The task is to find which of 11 crystals that contain lanthanum has a mean nearest-neighbour distance of 3.325 Å, within 0.050 Å. We calculate the mean nearest-neighbour distance one candidate at a time with LDA in GPAW.

The following table gives the mean atomic mass of every candidate.

```
candidate,structure,mean atomic mass (u)
LaSn3,Cu3Au type,123.8
LaScO3,P3m1,46.4
LaSc3P4,Pm-3m,49.7
CaLaTiAlO6,F-43m,35.0
LaAlO3,cubic perovskite,42.8
LaAl4,I4/mmm,49.4
LaVO4,I4_1/amd,42.3
LaCd,CsCl type,125.7
LaRu3Si2,P6/mmm,83.0
LaCu2Ge2,I4/mmm,82.3
LaFe4P12,Im-3,43.2
```

Within crystals that contain lanthanum, a higher mean atomic mass mostly means a larger mean nearest-neighbour distance, as earlier results show. This trend steers the selection.

The first calculation, for LaAl4, returns a mean nearest-neighbour distance of 2.713 Å.

Too low. The next choice is LaRu3Si2, with a higher mean atomic mass of 83.0 u, and it returns 2.539 Å.

LaRu3Si2 breaks the rule of thumb and moves the value away from the target. Other factors besides mean atomic mass clearly matter, so the search proceeds. To raise the value, we pick a crystal with a higher mean atomic mass, LaCd at 125.7 u. It gives 3.303 Å.

This crystal satisfies the target of 3.325 Å within the tolerance, and the search closes after three runs.